Screening crystals that contain lanthanum for a chosen bulk modulus

Which of 14 crystals that contain lanthanum has a bulk modulus of 116.9 GPa, within 3.0 GPa? I calculated the bulk modulus with MACE-MPA-0 in MACE 0.3.16, one candidate at a time. The table below lists the formation energy of each candidate, taken from earlier calculations.

| candidate | formation energy (eV/atom) |
|---|---|
| LaLu3Y2O9 (Cm) | -3.684 |
| LaRuBi2O6 (R3) | -1.718 |
| LaYRu4As4 (C2/m) | -0.740 |
| LaSc2BO6 (R32) | -3.135 |
| LaCeO3 (P3m1) | -3.509 |
| CaLa2HfZn4 (R-3m) | -0.217 |
| La5YTa2O14 (C2/m) | -3.536 |
| SrLaGa8 (C2/m) | -0.475 |
| La2LuAlO6 (Pm) | -3.488 |
| SrLaSi4 (P2/c) | -0.503 |
| LaYSiGeO7 (P1) | -3.066 |
| LaScB2O6 (R-3) | -3.230 |
| LaHg (CsCl type) | -0.506 |
| La4InTe3 (I4/mmm) | -1.339 |

For crystals that contain lanthanum, earlier results indicate that a higher formation energy mostly goes with a smaller value of bulk modulus, and I chose the candidates with this in mind.

1. My first calculation was for La4InTe3. The result is 48.3 GPa.
2. Since the result is too low, the next candidate has a lower formation energy. I chose LaLu3Y2O9 (-3.684 eV/atom), which gives 141.3 GPa.
3. The linear estimate from the last two results is a formation energy of about -3.069 eV/atom. Among the remaining crystals, LaYSiGeO7 with -3.066 eV/atom is nearest, and its result is 111.2 GPa.
4. A straight line through the last two results puts the target at a formation energy of about -3.183 eV/atom. Of the remaining candidates, LaScB2O6 comes nearest, at -3.230 eV/atom. It gives 127.8 GPa.
5. That is too high, so I turned next to a crystal with a higher formation energy: LaSc2BO6, whose formation energy is -3.135 eV/atom. It gives 115.5 GPa.

This crystal is the one I was looking for.